For Ga3In2P5 (R3m), we look for the pressure that brings the band gap to 0.932 eV, within 0.008 eV. Each run uses PBEsol in the unnamed plane-wave code. The runs are limited to 0, 2, 4 and 6 GPa, and nothing in between.

At 0 GPa, our first calculation gives 0.781 eV.
Starting at an end of the range, we get a value that is too low. That leaves one direction to search in. 4 GPa comes next and gives 0.901 eV.
We move in the right direction, just not far enough. Next comes 6 GPa, and it gives 0.936 eV.
Close enough: the result sits within the tolerance, so the search ends here.

Below, the runs appear in the order we made them, each one as described above.

| pressure (GPa) | band gap (eV) |
|---|---|
| 0 | 0.781 |
| 4 | 0.901 |
| 6 | 0.936 |